**Selecting one of the crystals that contain arsenic by its minimum optical phonon frequency**

We search 8 crystals that contain arsenic for a minimum optical phonon frequency of 58.0 cm⁻¹ within 2.0 cm⁻¹. The minimum optical phonon frequency of each candidate is calculated separately with PBEsol+D3 in GPAW.

The mean nearest-neighbour distance of each candidate is known from earlier calculations. The values are listed below.

```
candidate	structure	mean nearest-neighbour distance (Å)
AlBAsN	R3m	1.786
GaAs	wurtzite	2.447
Ga2AsP	P3m1	2.389
In2BiAs	P-4m2	2.705
GaInAsP	P3m1	2.464
Al3AsP2	P3m1	2.373
AlSbAs2	P-4m2	2.529
GaAlAs2	P-4m2	2.447
```

For crystals that contain arsenic, earlier results link the mean nearest-neighbour distance to the minimum optical phonon frequency. Those with a larger mean nearest-neighbour distance mostly have a lower minimum optical phonon frequency. The search makes use of this trend.

The search starts with GaAs, which gives 50.2 cm⁻¹.

This result is too low, so the next candidate should have a smaller mean nearest-neighbour distance. It is Ga2AsP, with a mean nearest-neighbour distance of 2.389 Å, and gives 58.8 cm⁻¹.

This value is within the tolerance. The search ends with this crystal, after two runs.